Finding the thickness of a film with (010) faces that gives ScAlN2 (Pna2_1) a target ionisation energy

At which thickness of a film with (010) faces does the ionisation energy of ScAlN2 (Pna2_1) reach 5.297 eV, within 0.004 eV? Calculations with HSE06 in VASP 6.6.1 answer this. The geometries come from an earlier relaxation with r2SCAN. Calculations are available only at the following settings: 3.4, 6.8, 10.3 and 13.7 Å.

Starting at 6.8 Å, the run gives 5.287 eV. The value is below the target, but the direction is not yet known, so we try 13.7 Å. This gives 5.316 eV. The results at 6.8 Å and 13.7 Å enclose the target. A run at 10.3 Å gives 5.297 eV. The result is close enough to the target of 5.297 eV, and the search stops here.